Searching crystals of space group P6_3mc for a given minimum direct gap

Which of these 12 crystals of space group P6_3mc has a minimum direct gap of 5.466 eV, within 0.200 eV? Each candidate is calculated in turn, with PBEsol in VASP. Each candidate has a known mean nearest-neighbour distance from earlier work. The values are these:

| candidate | mean nearest-neighbour distance (Å) |
|---|---|
| Zn2SeS | 2.353 |
| CdTe | 2.811 |
| Al2InN3 | 1.924 |
| Al3As2P | 2.414 |
| Zn2CdS3 | 2.351 |
| SiPbC2 | 1.969 |
| AlNO4 | 1.404 |
| AlPO4 | 1.559 |
| NaSnN | 2.295 |
| SiGe6O8 | 1.825 |
| AlGa2Sb3 | 2.652 |
| CaInAsO | 2.290 |

The choice rests on earlier results for crystals of space group P6_3mc. In these, the minimum direct gap mostly falls as the mean nearest-neighbour distance rises. Start with CdTe. Result: 0.664 eV. The last result is too low. So a crystal with a smaller mean nearest-neighbour distance is next: AlPO4, with 1.559 Å. It gives 5.454 eV. This meets the target: AlPO4, with 5.454 eV. It took two runs.